For HfN (rock salt), the aim was to find the biaxial strain in the (001) plane at which the maximum zone-centre phonon frequency without LO shift came to 500.0 cm⁻¹, to within 0.9 cm⁻¹. This was done by calculations with PBE, using VASP. Calculations could be performed at 0, +0.75, +1.5 and +2.25 %, and at these settings alone.

The value obtained in the first run, at 0 %, was 487.0 cm⁻¹.
A value that was too low came from the first run, which had used the outermost setting. This left settings on a single side, and the run with +0.75 % that came next gave 494.2 cm⁻¹.
A straight line through the two most recent runs met the target at roughly +1.35 %. Since +1.5 % was the nearest available setting, it was taken next. It gave 500.0 cm⁻¹.
The result was therefore close enough to the target of 500.0 cm⁻¹, and no further runs were made.

The entries in the table below follow the sequence in which the calculations were performed.

```
strain (%),"max. phonon at Γ, no LO shift (cm⁻¹)"
0,487.0
0.75,494.2
1.5,500.0
```